This search covers 10 gold-doped crystals. The goal is a maximum gap near the Fermi level of 1.545 eV within 0.050 eV, and candidates are calculated one after another using r2SCAN in VASP.

The changes in volume per atom of the candidates, known from earlier calculations, are as follows:

```
candidate  crystal structure                      defect  change in volume (%)
Ge3N4                  Fd-3m  Au-doped, cell of 28 atoms                 2.462
ZnCd3Se4               P-43m  Au-doped, cell of 32 atoms                 0.706
ZnCd3Te4               P-43m  Au-doped, cell of 32 atoms                 0.225
Cu2HgGeS4              I-42m  Au-doped, cell of 32 atoms                -0.904
HgZnTe2                  R3m  Au-doped, cell of 28 atoms                -0.036
CdZnS2                 P-4m2  Au-doped, cell of 32 atoms                -0.882
CdGeP2                 I-42d  Au-doped, cell of 32 atoms                -1.061
MgSiN2                  R-3m  Au-doped, cell of 28 atoms                 4.121
GaAgO2                  R-3m  Au-doped, cell of 28 atoms                 0.124
Cd2HgS3                I-4m2  Au-doped, cell of 30 atoms                -1.058
```

Among gold-doped crystals, a larger change in volume per atom has mostly gone with a larger maximum gap near the Fermi level in earlier results, and this guides which candidate to try next.

The first candidate is Au-doped CdGeP2, and its maximum gap near the Fermi level comes out at 0.993 eV.

The result falls short, so we pick Au-doped ZnCd3Te4, with a larger change in volume per atom of 0.225 %. Its result is 1.021 eV.

That is below the target, so the next candidate should have a larger change in volume per atom: Au-doped Ge3N4, whose change in volume per atom is 2.462 %. It gives 1.357 eV.

The last two results, joined by a straight line, indicate a change in volume per atom of about 3.714 %. The next candidate is therefore Au-doped MgSiN2, whose change in volume per atom of 4.121 % is closest, and the calculation gives 2.917 eV.

Result of the search: no match. The values computed so far, read against the search rule, place the required change in volume per atom between 2.462 % and 4.121 %. None of the candidates we have not yet tried lies in that range. The value for Au-doped Ge3N4, 1.357 eV, was the closest.